The aim is to find the share of P replaced by As at which AlP (zinc blende) has a lattice parameter a of 5.650 Å, to within 0.010 Å. I use PBE in VASP. The settings I can compute are limited to 0, 25, 50, 75 and 100 %.

My first run is at 75 %. It gives 5.674 Å. The value is above the target. To find the direction, I run a second point at 100 %, which gives 5.732 Å. That moved away from the target. The next run is on the other side, at 50 %, and gives 5.617 Å. Outcome: no suitable setting. 50 % and 75 % are neighbouring settings whose results enclose 5.650 Å, but each misses the tolerance. Best of the two is 75 % (5.674 Å). By linear interpolation the target would be met at about 64 %.